## Finding the strain along [010] under uniaxial stress that gives W3MoSe6S2 (Pm) a chosen volume per atom

This section looks for the strain along [010] under uniaxial stress at which W3MoSe6S2 (Pm) has a volume per atom of 20.397 Å³. A deviation of 0.030 Å³ is allowed. The calculations use MACE-MPA-0+D3(BJ) in MACE. The calculations can only be done at 0, +1.5, +3 and +4.5 %.

The first run, at 0 %, gives 20.049 Å³.
So far the result is too low. Since stretching a crystal usually gives it more volume, the next setting should be +1.5 %. The run with +1.5 % gives 20.233 Å³.
Following a straight line through the last two points, the target lies near +2.8 %. The next run is therefore at +3 %. It gives 20.408 Å³.
The result matches 20.397 Å³ within the tolerance. So the search stops after three runs.